This search concerns Sc2AlInN4 (I-4m2). We want its density to come to 5.39 g/cm³, within 0.01 g/cm³, by choosing the biaxial strain in the (100) plane. Each setting is calculated with PET-MAD-S 1.6 in UPET. Only a fixed set of settings is available. These are -0.8, 0, +0.8 and +1.6 %.

The first run is at 0 %. It gives 5.44 g/cm³. Our value is too high. It is known that stretching a crystal usually lowers its density. This points to +1.6 % as the next setting. With +1.6 %, the value is 5.33 g/cm³. Draw a straight line through the last two results. It meets the target near +0.73 %. The closest setting we can use is +0.8 %, which gives 5.39 g/cm³. The tolerance is met. The search took three runs in total.